**Finding a crystal with a given Young's modulus among crystals that contain phosphorus**

The question was which of 8 crystals that contain phosphorus has a Young's modulus of 61.36 GPa, within 2.00 GPa. The Young's modulus was calculated with PBE+D3(BJ) in the unnamed plane-wave code, for one candidate at a time. The formation energy of each candidate is known from earlier calculations and is listed below.

| candidate | formation energy (eV/atom) |
|---|---|
| Ti2Cd2P3Cl3 (C2/m) | −0.652 |
| P2Se3 (C2/m) | −0.010 |
| Cu2WP2Cl2 (Fmm2) | −0.049 |
| TiGePTe2 (R3m) | −0.364 |
| SiGe5AsP5 (Cm) | −0.036 |
| P4SeS5 (Cm) | −0.120 |
| SrHgPBr (Pmm2) | −0.937 |
| B4PN3 (P-6m2) | −0.233 |

Earlier results for crystals that contain phosphorus show that those with a higher formation energy mostly have a higher Young's modulus, and this was used to guide the choice of candidates.

For P4SeS5, the first candidate, the Young's modulus came out as 53.82 GPa. To bring the result up, Cu2WP2Cl2 was taken next, as its formation energy of −0.049 eV/atom is higher. It gave 44.33 GPa. For Cu2WP2Cl2, the result went the wrong way, which shows that the formation energy does not decide everything. The search was continued from there. To bring the result up, P2Se3 was taken next, as its formation energy of −0.010 eV/atom is higher. It gave 62.51 GPa. This crystal is therefore the one that was looked for, and the search was ended there.